## Matching a target longitudinal speed of sound within a set of crystals of space group P6_3mc

We want to find, among 10 crystals of space group P6_3mc, one whose longitudinal speed of sound is 3.189 km/s to within 0.200 km/s. Each candidate is calculated in turn with PET-OMAD-S in UPET 0.3.1. For guidance, the table below gives the known mean atomic mass of each candidate.

| candidate | mean atomic mass (u) |
|---|---|
| MoSiC2 | 37 |
| HgS | 116 |
| TiAlWC | 68 |
| SiC | 20 |
| NaSnN | 52 |
| NaSnP | 58 |
| HfSiC2 | 58 |
| TaGaC2 | 69 |
| NaSnAs | 72 |
| NaCdP | 55 |

Earlier results for crystals of space group P6_3mc show that those with a higher mean atomic mass mostly have a lower longitudinal speed of sound, and this guides which candidate to try next.

The search begins with SiC, at 11.792 km/s.

That is too high, so a crystal with a higher mean atomic mass is next: HgS, whose mean atomic mass is 116 u. It gives 3.168 km/s.

This crystal therefore fulfils the search, which ends after two runs.